Goal: among 12 crystals that contain sulfur, find one with a minimum direct gap of 1.184 eV (tolerance 0.100 eV). Each candidate is calculated separately in VASP 6.6.1 at the HSE06 level. The crystal structures were relaxed beforehand with PBEsol.

Listed below is the mean atomic mass of every candidate, known in advance.

<table>
<tr><th>candidate</th><th>structure</th><th>mean atomic mass (u)</th></tr>
<tr><td>MgS</td><td>wurtzite</td><td>28</td></tr>
<tr><td>Pb5Se4S</td><td>I4/mmm</td><td>138</td></tr>
<tr><td>CaZrHg2S4</td><td>Pc</td><td>83</td></tr>
<tr><td>MgZn2CdS4</td><td>P3m1</td><td>49</td></tr>
<tr><td>Mg6TeSe4S</td><td>P3m1</td><td>52</td></tr>
<tr><td>Zn5TeS4</td><td>R3m</td><td>58</td></tr>
<tr><td>KLiS2</td><td>P6_3/mmc</td><td>28</td></tr>
<tr><td>Au2HgSnSe3S</td><td>Cm</td><td>123</td></tr>
<tr><td>ZrHf2TiS8</td><td>I-42m</td><td>63</td></tr>
<tr><td>Pb6SeS5</td><td>P-3m1</td><td>124</td></tr>
<tr><td>Zn3Pb3Se5S</td><td>P3m1</td><td>104</td></tr>
<tr><td>Cd4Se3S</td><td>P-43m</td><td>90</td></tr>
</table>

Choice of candidate uses a trend from earlier results: among crystals that contain sulfur, those with a higher mean atomic mass mostly have a smaller minimum direct gap.

1. First candidate: MgS, with a minimum direct gap of 4.548 eV.
2. To bring the value down, Pb5Se4S is chosen (mean atomic mass 138 u, higher). Result: 0.670 eV.
3. Linear estimate: target at a mean atomic mass near 123 u. Of the remaining candidates, Au2HgSnSe3S at 123 u comes closest. Result: 0.236 eV.
4. Au2HgSnSe3S does not fit the trend and moves the value away from the target. The mean atomic mass cannot be the whole story. To bring the value up, Cd4Se3S is chosen (mean atomic mass 90 u, lower). Result: 1.700 eV.
5. A straight line through the last two results puts the target at a mean atomic mass of about 102 u. Nearest among those left is Zn3Pb3Se5S (104 u), which gives 1.241 eV.

This crystal fits the target, and the search ends after five runs.